Identifying a crystal with a specified mean nearest-neighbour distance among crystals that contain boron

The aim is to find which of 13 crystals that contain boron has a mean nearest-neighbour distance of 2.145 Å, within 0.030 Å. The mean nearest-neighbour distance is calculated for one candidate at a time with PBEsol in Quantum ESPRESSO 7.5. The mean atomic mass of each candidate is already known and is listed below.

```
candidate   structure  mean atomic mass (u)
LiSiBO4           I-4                  15.7
GaBAs2            R3m                  57.6
SnPbB2O6          R-3                  44.4
AlAg2BC2        P-6m2                  46.3
AlBN2            R-3m                  16.5
B6PN5              Cm                  13.8
K3Nb3B2O12      P-62m                  30.5
FeB4             Pnnm                  19.8
Al2GaB3N6        P31m                  20.0
MgB2C2          P-3m1                  14.0
AgPbB        P6_3/mmc                 108.6
ScB4As5           R3m                  46.3
Al2BAs3          P3m1                  48.3
```

Earlier results for crystals that contain boron show that those with a higher mean atomic mass mostly have a larger mean nearest-neighbour distance. This was used to guide the choice. For the first candidate, FeB4, the result is 1.757 Å. The result is too low, so a crystal with a higher mean atomic mass is chosen next: GaBAs2, with 57.6 u. It gives 2.174 Å. Since the result agrees with 2.145 Å, this crystal is the one that was looked for.